Among 11 crystals of space group P-3m1, one with an effective electron mass of 0.281 mₑ within 0.030 mₑ is sought. Candidates are calculated one after another using r2SCAN in the unnamed code. The table below lists the band gap of each candidate, taken from earlier calculations.

```
candidate   band gap (eV)
CaCu2Se2              1.2
Cs2V2I3Br3            1.5
Mg2SnSe3              1.0
MgPb2SeS2             0.6
Ca2MgO3               4.6
CaCu2Te2              1.3
SrCa3Nb2O9            3.5
HfSnO4                3.0
MgSc2HfO6             3.6
CaCu2S2               1.6
LaAl2BiO6             2.6
```

Earlier results for crystals of space group P-3m1 show that those with a larger band gap mostly have a larger effective electron mass. This trend guides the choice of candidates. The search begins with Ca2MgO3, whose effective electron mass comes out as 0.688 mₑ. A result above the target calls for a crystal with a smaller band gap. The next candidate, SrCa3Nb2O9 (3.5 eV), gives 0.741 mₑ. Contrary to the guide, the result for SrCa3Nb2O9 lies further from the target. The band gap alone does not decide the outcome, so the search proceeds. Since the result is too high, Cs2V2I3Br3 is chosen next for its smaller band gap (1.5 eV). Its calculation yields 1.523 mₑ. With Cs2V2I3Br3, the result moves away from the target, which shows that the band gap is not all that counts. The search is continued. As the result exceeds the target, the next candidate has a smaller band gap. This is MgPb2SeS2, at 0.6 eV, which gives 0.285 mₑ. This crystal thus meets the target of 0.281 mₑ within the tolerance and ends the search after four runs.